Finding the strain along [001] under uniaxial stress that gives Rh2IrSn (I4/mmm) a target density

We want the density of Rh2IrSn (I4/mmm) to come to 13.974 g/cm³, give or take 0.009 g/cm³, and we look for the strain along [001] under uniaxial stress that does this. Each run is an r2SCAN calculation in VASP 6.6.1. Only 0, +1.2, +2.4 and +3.6 % can be chosen as settings for a run.

We start at 0 % and obtain 14.034 g/cm³.

At this point the value is too high. Recall that stretching a crystal usually lowers its density. Following this, we move to +1.2 %, which gives 13.979 g/cm³. That is within the tolerance, and the search ends here.